Setting the biaxial strain in the (0001) plane to match a wanted volume per atom for Ga3InCu4O8 (P-3m1)

This search looks for the biaxial strain in the (0001) plane that brings the volume per atom of Ga3InCu4O8 (P-3m1) to 11.536 Å³ within 0.050 Å³, using SevenNet 0.13.0 with SevenNet-l3i5. The set of settings that can be run is fixed to -3, -1.5, 0, +1.5 and +3 %.

We start at 0 % and get 12.051 Å³. The current result is too high. It is known that stretching a crystal usually gives it more volume, so the search continues with -3 %. This gives 11.513 Å³. This is within the tolerance of the target, so the search stops here. An interpolation between the calculated points puts exactly 11.536 Å³ at around -2.87 %.